## Locating a target band gap among films that contain bismuth

A crystal with a band gap of 2.410 eV, within 0.090 eV, was searched for among 9 films that contain bismuth. To this end, the band gap was computed with the unnamed code, using r2SCAN, for one candidate at a time.

For each candidate, the mean nearest-neighbour distance obtained in earlier calculations is summarized in the table below.

| candidate | crystal structure | film | mean nearest-neighbour distance (Å) |
|---|---|---|---|
| In3BiS6(010) | P2_1/m | 3.9 Å | 2.45 |
| YNiBi(110) | half-Heusler | 11.3 Å | 2.70 |
| LaBiO4(001) | – | 10 Å, O at the surface | 2.13 |
| GaBiTeO6(11-20) | P312 | 7.8 Å | 1.92 |
| KBiS2(11-20) | R-3m | 6.1 Å | 2.86 |
| NiBi(11-20) | NiAs type | 4.1 Å | 2.56 |
| Ga4CdBi4S(010) | R3m | 6.6 Å | 2.63 |
| GaInBiAs(11-20) | R3m | 11.0 Å | 2.56 |
| Bi2As(11-20) | – | 14 Å, As at the surface | 2.71 |

Candidates were selected with the help of earlier results for films that contain bismuth, which show that a larger mean nearest-neighbour distance mostly coincides with a smaller band gap.

Initially, NiBi(11-20) was calculated, and its band gap was found to be 0.000 eV.

This result is too low, so a crystal with a smaller mean nearest-neighbour distance was chosen next: GaBiTeO6(11-20), whose mean nearest-neighbour distance is 1.92 Å. It gave 2.455 eV.

Since this result lies within the tolerance, the search was concluded with this crystal.